For Y3AlO6 (Cm), the aim is an in-plane stress of 2.2 GPa within 0.1 GPa. The biaxial strain in the (001) plane is varied, and each setting is calculated with PBEsol in VASP. The calculations are restricted to the following settings: -2.4, -1.2, +1.2 and +2.4 %.

We begin at +1.2 %, which yields 1.8 GPa.

With the value too low, the choice of the next setting follows from the fact that more stretching needs more tensile stress. Accordingly, +2.4 % is tried next, and it yields 2.4 GPa.

The search ends without a setting inside the tolerance. The target of 2.2 GPa falls between the results for +1.2 % and +2.4 %, which are adjacent among the available settings, yet both miss it. +2.4 % comes closest, with 2.4 GPa. Interpolating linearly between the two gives an estimate of about +2.0 %.